To find the strain along [0001] under uniaxial stress at which AlGa4InN6 (P3m1) had a minimum direct gap of 1.197 eV, within 0.010 eV, a series of revPBE calculations was run in GPAW. The crystal structures had been relaxed with PBEsol before these calculations were made. Runs were possible at -3, -2, -1 and 0 % and at no intermediate or further settings.

The search began at 0 %, which gave 1.111 eV. Since the first run was at the limit of the range and gave too low a value, every remaining candidate lay on one side of it. The following run used −1 % and returned 1.197 eV. Since this fell within the tolerance, the search stopped after two runs.